Search over strain along [100] under uniaxial stress for a target mean nearest-neighbour distance in LiLaPbP2 (Pmmm)

Calculations with PBE in VASP 6.6.1 determine at which strain along [100] under uniaxial stress the mean nearest-neighbour distance of LiLaPbP2 (Pmmm) comes to 2.7037 Å within 0.0004 Å. The available settings are limited to -0.75, 0, +0.75 and +1.5 %.

A first run at -0.75 % gives a value of 2.7006 Å.

The current value is too low. Since stretching a crystal usually moves its atoms apart, the next run uses 0 % and gives 2.7035 Å.

This lies within the tolerance of the target, and the search ends here.